### ScTaNb2Mn2 (Imm2): determination of the pressure required for a specified volume per atom

We require the pressure that brings the volume per atom of ScTaNb2Mn2 (Imm2) to 15.438 Å³ (tolerance 0.050 Å³). Runs were made with VASP 6.6.1 at the PBEsol level. For this study, calculations are possible at 0, 5, 10 and 15 GPa and at no other setting.

At 0 GPa the result is 15.867 Å³. The value so far is too high. Since pressure lowers the volume per atom, the next setting is 10 GPa, on the side this indicates. It gives 15.102 Å³. The last two runs, joined by a straight line, point to about 5.6 GPa. The run at 5 GPa, the nearest available, gives 15.462 Å³. This meets the target of 15.438 Å³ within tolerance. The search is complete after three runs.

For reference, all runs are tabulated below in chronological order.

```
pressure (GPa)  volume per atom (Å³)
0                             15.867
10                            15.102
5                             15.462
```